Target: a Fermi velocity of 2.56 ×10⁵ m/s, within 0.10 ×10⁵ m/s, among 14 crystals of space group I4mm. Candidates are computed in turn with PBE in FLEUR.

Already known for all candidates is the mean atomic mass:

```json
[
  {"candidate": "CoNiPd", "mean atomic mass (u)": 74.68},
  {"candidate": "MnCoPd", "mean atomic mass (u)": 73.43},
  {"candidate": "CuSnO2", "mean atomic mass (u)": 53.56},
  {"candidate": "AlCoAg", "mean atomic mass (u)": 64.59},
  {"candidate": "CoNiPt", "mean atomic mass (u)": 104.24},
  {"candidate": "AlCoNi", "mean atomic mass (u)": 48.20},
  {"candidate": "TaSiGe", "mean atomic mass (u)": 93.89},
  {"candidate": "NiCuRu", "mean atomic mass (u)": 74.44},
  {"candidate": "CoPdPt", "mean atomic mass (u)": 120.14},
  {"candidate": "CoCuPt", "mean atomic mass (u)": 105.85},
  {"candidate": "WSiGe", "mean atomic mass (u)": 94.85},
  {"candidate": "FeCoPt", "mean atomic mass (u)": 103.29},
  {"candidate": "FeCoPd", "mean atomic mass (u)": 73.73},
  {"candidate": "NiCuRh", "mean atomic mass (u)": 75.05}
]
```

For crystals of space group I4mm, earlier results suggest that the Fermi velocity is mostly higher where the mean atomic mass is higher, so the choice follows the mean atomic mass.

NiCuRu comes first. Its Fermi velocity is 2.73 ×10⁵ m/s. To come down, the next choice is MnCoPd, whose mean atomic mass of 73.43 u is lower. It gives 2.29 ×10⁵ m/s. Since the result falls short of the target, the next candidate is chosen with a higher mean atomic mass. This is FeCoPd, with a mean atomic mass of 73.73 u, and its calculation yields 2.60 ×10⁵ m/s. This crystal is the one the search was looking for.